Finding the strain along [0001] under uniaxial stress that gives ScGaO3 (R3c) a chosen volume per atom

Calculations with PBEsol in VASP are used to find the strain along [0001] under uniaxial stress at which the volume per atom of ScGaO3 (R3c) comes to 10.530 Å³, within 0.010 Å³. Runs are possible at -3, -2, -1 and 0 %, and not at any setting in between.

The result of the first run, at 0 %, is 10.616 Å³. It is known that stretching a crystal usually gives it more volume. As the value obtained so far is too high, the search moves to -1 %, and the result there is 10.559 Å³. The value moved toward the target without reaching it. Going further, to -3 %, gives 10.445 Å³. The runs at -3 % and -1 % bracket the target. The next run, at -2 %, gives 10.502 Å³. Between -2 % and -1 %, two neighbouring settings, the result passes the target of 10.530 Å³, yet neither run lands within the tolerance. The best available setting is -2 %, which gives 10.502 Å³. Joining the two results with a straight line suggests about -1.5 %.